Which biaxial strain in the (100) plane brings CaClF (P4/nmm) to the set minimum optical phonon frequency

Target: a minimum optical phonon frequency of 119.1 cm⁻¹ for CaClF (P4/nmm), within 0.9 cm⁻¹, to be reached by adjusting the biaxial strain in the (100) plane. Runs use PBE in VASP 6.6.1. The settings open to us are limited to 0, +1.2, +2.4 and +3.6 %.

Starting at +2.4 %: 113.8 cm⁻¹. The result lies below the target, so a second run at 0 % is needed to find the direction. It gives 125.2 cm⁻¹. A straight line through the last two runs reaches the target at about +1.3 %. The nearest available setting is +1.2 %, which gives 119.6 cm⁻¹. This is within the tolerance, so the search ends.